Among 12 crystals that contain nitrogen, the goal is a band gap of 4.15 eV, within 0.10 eV. Candidates are calculated individually with PW91 using SIESTA. Before these calculations, the structures had been relaxed with a different method, PBE.

For each candidate, the known mean atomic mass is given in the following table.

| candidate | structure | mean atomic mass (u) |
|---|---|---|
| Zr2HfTiN4 | Pmm2 | 58.10 |
| AlW2N3 | P3m1 | 72.78 |
| Mg2SiSnN4 | I-4 | 31.43 |
| ZrHfN2 | C2/m | 74.43 |
| Ti3Nb2N5 | R-3m | 39.94 |
| Ti2N2O | Cmc2_1 | 27.95 |
| Sc3AlN4 | R-3m | 27.23 |
| InBPN | P3m1 | 42.65 |
| Si3N4 | P6_3/m | 20.04 |
| Nb3N5 | Cmcm | 43.59 |
| Sc2GaN3 | P-3m1 | 33.61 |
| Ge2N2O | Cmc2_1 | 37.85 |

To choose the next candidate, it helps that for crystals that contain nitrogen a higher mean atomic mass has mostly gone with a smaller band gap in earlier results.

I started with ZrHfN2, whose band gap comes out as 0.00 eV. Since the result is too low, I moved to a crystal with a lower mean atomic mass, namely Si3N4 (20.04 u), which gives 4.12 eV. So this is the one, and the search ends after two runs.